The question is which of 8 crystals that contain strontium has a volume per atom of 12.5 Å³, within 0.8 Å³. I calculated the volume per atom for one candidate at a time, with revPBE in Quantum ESPRESSO 7.5.

This table lists the known mean atomic mass of every candidate.

| candidate | mean atomic mass (u) |
|---|---|
| SrSnS3 (Amm2) | 61 |
| SrTiO3 (cubic perovskite) | 37 |
| SrTe (rock salt) | 108 |
| SrRh2P2 (I4/mmm) | 71 |
| SrMgS2 (R-3m) | 44 |
| SrSe (rock salt) | 83 |
| SrS (rock salt) | 60 |
| SrRu2PbO6 (Amm2) | 59 |

The choice was guided by earlier results for crystals that contain strontium. In those, a higher mean atomic mass mostly came with a larger volume per atom. SrMgS2 came first. Its volume per atom is 23.1 Å³. That is too high. So the next candidate has a lower mean atomic mass: SrTiO3, at 37 u. It gives 12.4 Å³. This is the one. The search among the crystals stops here.